The volume per atom of GaAlN2 (P3m1) as a function of strain along [0001] under uniaxial stress: work so far

For GaAlN2 (P3m1), the task is to tune the strain along [0001] under uniaxial stress until the volume per atom is 11.19 Å³, within 0.01 Å³. Each setting is calculated with CHGNet 0.3.0 in the chgnet package. The available settings are 0, +1, +2 and +3 %, and any answer must come from this list.

The search begins at 0 %, with a result of 11.15 Å³. Our current value was too low. Physics helps here: stretching a crystal usually gives it more volume. That fixes the side of the next setting, +2 %, and the run there gave 11.23 Å³.

A straight line through the last two runs reaches the target at about +1.0 %. The nearest setting available is +1 %, and it gives 11.19 Å³. The value is within the tolerance, and we stopped the search at this point, after three runs in total.

All runs mentioned above appear in the table below, in the same order in which they were made.

| strain (%) | volume per atom (Å³) |
|---|---|
| 0 | 11.15 |
| 2 | 11.23 |
| 1 | 11.19 |